# Finding the biaxial strain in the (0001) plane that gives GaIn3Se2S2 (P3m1) the wanted band gap

I looked for the biaxial strain in the (0001) plane that brings the band gap of GaIn3Se2S2 (P3m1) to 0.56 eV, within 0.04 eV, using revPBE+D3(BJ) in VASP. For the geometries, I used structures that had already been relaxed with PBE+D3(BJ), a different method. The calculations can only be done at -1.5, 0, +1.5 and +3 %. Any answer has to come from that set.

Starting at 0 %, the result is 0.63 eV. The value is above the target, but a single run doesn't show the direction. A second run at +1.5 % gives 0.42 eV. So the search ends without a match. The results for 0 % and +1.5 % bracket 0.56 eV, but both are outside the tolerance. The nearest is 0 % at 0.63 eV, and a linear interpolation suggests the target would be reached at about +0.5 %.